The ionisation energy of 17 films that contain oxygen is calculated one by one with PBE+D3(BJ) (VASP) until one reaches 5.865 eV within 0.100 eV. Crystal structures were relaxed with PBEsol before these calculations.

Earlier calculations give the following band gap for the candidates.

| candidate | crystal structure | film | band gap (eV) |
|---|---|---|---|
| CaMgO2(10-10) | R-3m | 5.5 Å | 2.15 |
| CdBiBrO2(010) | P2_1/m | 6.3 Å | 2.94 |
| BeO(001) | P4_2/mnm | 12.1 Å | 5.52 |
| LaAgO2(11-20) | R-3m | 3.8 Å | 2.78 |
| AlInO3(10-10) | P6_3/mmc | 8.5 Å | 1.43 |
| MgZnGe3O8(100) | – | 10 Å, Zn at the surface | 3.14 |
| KAgSiO3(001) | C2/c | 10.0 Å | 2.17 |
| SiGeN2O(100) | P2_1 | 14.4 Å | 2.94 |
| Cu2O(111) | Pn-3m | 9.8 Å | 0.55 |
| SrMgO2(001) | Pnma | 10.8 Å | 2.88 |
| Bi2O3(0001) | R-3c | 6.9 Å | 2.13 |
| Mg4CdO5(010) | Immm | 8.7 Å | 2.21 |
| AgBiO2(010) | C2/m | 8.8 Å | 1.24 |
| Cd2SnO4(010) | Pbam | 10.0 Å | 0.73 |
| MgSnO3(0001) | R-3 | 9.4 Å | 3.07 |
| CO2(0001) | P3_121 | 7.7 Å | 5.39 |
| SiGeO4(010) | Cmmm | 15.3 Å | 2.17 |

Earlier results for films that contain oxygen show that a larger band gap mostly goes with a higher ionisation energy. This guides the choice of candidates here. Run 1, BeO(001): ionisation energy 6.982 eV. Above target. The next candidate, CO2(0001), has a smaller band gap of 5.39 eV and returns 9.211 eV. CO2(0001) moved the result away from the target, against the rule of thumb. Band gap does not decide alone. Search continues. To bring the value down toward the target, we pick a crystal with a smaller band gap, namely Mg4CdO5(010) with 2.21 eV. It yields 4.960 eV. From the last two results, linearly, target at band gap ≈ 2.89 eV. SrMgO2(001) comes closest with 2.88 eV and gives 5.535 eV. Estimate by straight line: band gap ≈ 3.26 eV. Next MgZnGe3O8(100) (3.14 eV): 6.776 eV. Too high, so the search moves to a smaller band gap. CdBiBrO2(010), with 2.94 eV, gives 5.907 eV. This crystal fits. No further candidates checked.